# Identification of a crystal with a target effective hole mass among crystals of two elements

Among 10 crystals of two elements, the one with an effective hole mass of 0.720 mₑ, within 0.090 mₑ, was sought. The effective hole mass was calculated for one candidate at a time at the r2SCAN level with Quantum ESPRESSO. The crystal structures had been relaxed beforehand with PBEsol.

Earlier calculations provide the band gap for every candidate. These values are given below.

| candidate | band gap (eV) |
|---|---|
| NaO (P-62m) | 2.399 |
| ZnS (wurtzite) | 2.807 |
| CsN3 (P4/mmm) | 4.206 |
| Li2S (antifluorite) | 3.872 |
| BP (zinc blende) | 1.402 |
| CdS (wurtzite) | 1.524 |
| AlP (zinc blende) | 1.900 |
| BeH2 (P3_121) | 5.748 |
| Li3P (P6_3/mmc) | 1.066 |
| ZnO (wurtzite) | 1.274 |

Earlier results for crystals of two elements show that those with a larger band gap mostly have a larger effective hole mass. This trend was used to guide the choice of candidates. The first candidate was CsN3, for which an effective hole mass of 2.094 mₑ was obtained. This result is too high, so a crystal with a smaller band gap was chosen next: NaO, whose band gap is 2.399 eV. It gave 2.674 mₑ. The result for NaO moved away from the target, contrary to the rule of thumb, which indicates that the band gap is not the only factor. The search was nevertheless continued. A crystal with a smaller band gap was required, since the result was too high. For Li3P, with 1.066 eV, the calculation yielded 0.672 mₑ. This crystal matches the target of 0.720 mₑ within the tolerance and was accordingly taken as the result of the search.